Using PBEsol in VASP, runs at several settings of strain along [001] under uniaxial stress are made until the density of Ga3In3As5N (Pm) lies within 0.005 g/cm³ of 5.657 g/cm³. Only the following settings are available: -1.6, -0.8, 0, +0.8 and +1.6 %.

To begin, 0 % is tried, giving 5.676 g/cm³.

Known from physics: stretching a crystal usually lowers its density. With the current value too high, the search moves to +0.8 % and obtains 5.654 g/cm³. This is within the tolerance, so the search ends here.